## Matching a wanted density of states near the Fermi level within a set of crystals that contain titanium

Calculations with PBE in SIESTA were made one candidate at a time to find which of 14 crystals that contain titanium had a density of states near the Fermi level of 0.61 states/eV per atom, with a tolerance of 0.03 states/eV per atom. The table below lists the volume per atom of the candidates, taken from earlier calculations.

```
candidate,volume per atom (Å³)
Ti2RuMo (P4/mmm),15.3
HfTiCN (P4/mmm),11.3
Zr3TiN4 (Cmmm),11.6
Ti2V3Mo3 (Pmm2),15.2
TiCoNi2Ge4 (Pm),14.8
TiTa2N3 (P-6m2),10.6
TiTa (P-3m1),18.1
TiAl2Ni (I4/mmm),14.2
ScTiC2 (R-3m),11.4
ZrTi2VSi4 (Pmmm),15.2
ZrTi2V2N5 (Cm),9.9
TiTaN (Cmmm),13.1
ScTi6Nb (P-6m2),18.2
TiVO4 (Cmmm),10.4
```

In choosing among the candidates, use was made of earlier results for crystals that contain titanium: those with a larger volume per atom had mostly shown a higher density of states near the Fermi level. For ZrTi2VSi4, the first candidate, the density of states near the Fermi level was 0.67 states/eV per atom. The value lay above the target. The next candidate therefore had a smaller volume per atom: TiCoNi2Ge4, with 14.8 Å³, which gave 0.60 states/eV per atom. The crystal examined last was accordingly the one being looked for.